Candidates come from a set of 8 crystals of space group I4/mmm, and LDA calculations in SIESTA 5.4.2 give the bulk modulus of each in turn until one reaches 54 GPa, within 5 GPa.

The following table lists the volume per atom for each candidate, taken from earlier calculations.

```
candidate   volume per atom (Å³)
Ba4Sb2O                    33.96
SnPb2TeSe2                 29.00
Li3ICl2                    19.16
HfH2                        8.29
TiH2                        6.81
SnH2                       12.02
ZrH2                        8.79
Mg2Bi                      24.60
```

The choice follows a trend in earlier results for crystals of space group I4/mmm: where the volume per atom is larger, the bulk modulus is mostly lower.

The search begins with ZrH2. Its bulk modulus comes out at 147 GPa.

To bring the result down toward the target, we choose a larger volume per atom: Mg2Bi with 24.60 Å³, giving 46 GPa.

Too low, so we turn to Li3ICl2, whose volume per atom of 19.16 Å³ is smaller. It gives 32 GPa.

The result for Li3ICl2 increases the distance to the target, against expectation from its volume per atom. The search proceeds with other candidates. Since the value is too low, the next choice is SnH2, with a smaller volume per atom of 12.02 Å³. The calculation returns 56 GPa.

That identifies the crystal in question, which ends the search after four runs.